Finding the biaxial strain in the (0001) plane that gives Ti2AlC (P6_3/mmc) a chosen mean nearest-neighbour distance

Using PBEsol in the unnamed code, we look for the biaxial strain in the (0001) plane at which Ti2AlC (P6_3/mmc) has a mean nearest-neighbour distance of 2.275 Å, give or take 0.002 Å. In this workflow the setting can take the values -2, -1, 0, +1 and +2 % and nothing in between.

The first run, at 0 %, gives 2.285 Å.

So far the result is too high, and stretching a crystal usually moves its atoms apart. The search therefore moves to −2 %, on the side that corrects this, and obtains 2.267 Å.

A linear estimate based on the last two runs points to about −1.1 %. At −1 %, the closest setting available, we obtain 2.276 Å.

The result is within the tolerance, which ends the search.